For Al2SbAs (P-4m2), the biaxial strain in the (001) plane was sought at which the calculated mean nearest-neighbour distance equals 2.569 Å within 0.002 Å. All runs used PET-OMat-S in UPET 0.3.1. Only the settings -2, -1, 0, +1 and +2 % were accessible in the calculations.

The search begins at 0 %, where the result is 2.559 Å.
Given that stretching a crystal usually moves its atoms apart, and that the value so far is too low, the next setting is +1 %. It gives 2.569 Å.
Since this is within the tolerance, no further runs are needed, and the search is complete after two runs.